# Finding the biaxial strain in the plane normal to [001] at which Cu2ZnSnS4 (I-4) reaches a chosen energy above the undeformed crystal

Calculations with LDA in the unnamed plane-wave code are used to find out which biaxial strain in the plane normal to [001] brings the energy above the undeformed crystal of Cu2ZnSnS4 (I-4) to 10 meV/atom, to within 1 meV/atom. Only a fixed set of settings is available for the runs, namely -3, -2.25, -1.5 and -0.75 %.

Starting at -1.5 %, the calculated value is 2 meV/atom. The current result is too low. From physics it is known that the energy rises as the crystal is deformed further. Following this, the next run used -2.25 % and gave 6 meV/atom. This moved in the right direction, but not by enough. A run further on, at -3 %, gives 10 meV/atom. This is within the tolerance of the target, so the search ends here.

The following table gathers every run from this section, listed in the order they were made.

| strain (%) | energy above the undeformed crystal (meV/atom) |
|---|---|
| -1.5 | 2 |
| -2.25 | 6 |
| -3 | 10 |